At which biaxial strain in the (001) plane does the volume per atom of CaCdO2 (P4/mmm) come to 13.9 Å³, within 0.1 Å³? We settle this by calculations with PBE in Quantum ESPRESSO 7.5. Calculations are available only at the following settings: 0, +1.2, +2.4 and +3.6 %.

At +3.6 %, the first run gives 14.5 Å³.

With the result too high, we can rely on a simple physical fact: stretching a crystal usually gives it more volume. The setting that this suggests next is +2.4 %, and it gives 14.3 Å³.

The last two runs, joined by a straight line, suggest about 0.0 %. We therefore try 0 %, the nearest available setting, which gives 13.8 Å³.

This is within the tolerance, so the search ends here after three runs.